The aim is to find the biaxial strain in the (0001) plane at which Ta2NbWC4 (P-6m2) has a density of 12.89 g/cm³, within 0.03 g/cm³. Each run is a MACE-MPA-0 calculation in MACE. Calculations are limited to -3, -2, -1 and 0 %.

The first run, at −3 %, gives 13.21 g/cm³.
Value too high. The correction follows from the fact that stretching a crystal usually lowers its density, so −1 % is run next and gives 12.87 g/cm³.
That meets the target of 12.89 g/cm³. Search complete.
For exactly 12.89 g/cm³, interpolation between the runs gives about −1.12 %.